For Nb3Sb (Pm-3n), the goal is a volume per atom of 17.58 Å³ within 0.04 Å³, and the biaxial strain in the (111) plane that gives it is sought through PBEsol calculations in the unnamed code. Only the settings -2, -1, 0, +1 and +2 % were available for the runs.

Starting at 0 %, the calculation gives 17.95 Å³. With the value too high, the choice of the next setting follows from the fact that stretching a crystal usually gives it more volume. It is -1 %, with a result of 17.76 Å³. From a linear estimate through the last two runs, the target lies near -1.9 %, so the next run is at -2 %, the closest setting available. It gives 17.57 Å³. With this value inside the tolerance, the search stops after three runs.